We look for the biaxial strain in the (001) plane that brings the mean nearest-neighbour distance of ScTaNb2Mn2 (Imm2) to 2.6422 Å. A deviation of 0.0006 Å is allowed. The method is SevenNet-0, in SevenNet 0.13.0. Runs are possible only at -3, -2, -1 and 0 %.

At 0 %, the first run gives 2.6298 Å. The first value was too low, and it came from an end setting. Only one direction is open. The next run uses −1 % and gives 2.6354 Å. A linear estimate from the last two runs gives about −2.2 %. The closest setting we can use is −2 %. The result is 2.6402 Å. The value moved toward the target but did not reach it. A run further on, at −3 %, gives 2.6420 Å. This meets the target 2.6422 Å. No further runs are needed.

The runs are collected in the following table, in the order they were made.

```
strain (%)  mean nearest-neighbour distance (Å)
0                                        2.6298
−1                                       2.6354
−2                                       2.6402
−3                                       2.6420
```